Which pressure puts the volume per atom of BiVO4 (I4_1/amd) at 13.392 Å³, allowing 0.060 Å³ either way? Runs with PBEsol in VASP provide the answer. The calculations could be run only at 0, 3, 6, 9 and 12 GPa.

A first run at 0 GPa returns 14.252 Å³. The result is too high. Basic physics says that pressure lowers the volume per atom. This makes 3 GPa the sensible next setting. It returns 13.918 Å³. The last two runs define a straight line. It hits the target at roughly 7.7 GPa. At 9 GPa, the nearest setting, the value is 13.374 Å³. This result is close enough to the target of 13.392 Å³. The search is over after three runs.

Here are all the runs, in the order they were carried out.

| pressure (GPa) | volume per atom (Å³) |
|---|---|
| 0 | 14.252 |
| 3 | 13.918 |
| 9 | 13.374 |